Here we search for the thickness of a film with (110) faces that gives Hf3TiC2N2 (P4mm) a surface energy of 1.621 J/m², to within 0.002 J/m². The calculations are done with PET-OMAD-S, using UPET. Before we look for an answer, keep in mind that calculations can only be run at a fixed set of settings, namely 4.5, 6.8, 9.1 and 11.4 Å.

As a starting point we choose 6.8 Å, and the calculation gives 1.615 J/m². The result is lower than we want, but one run cannot tell us the direction to take. We therefore make a second run at 11.4 Å, which gives 1.536 J/m². The result moved away from the target, so we reverse the direction and run at 4.5 Å. It gives 1.621 J/m². This is within the tolerance, so we stop. In total the search needed three runs.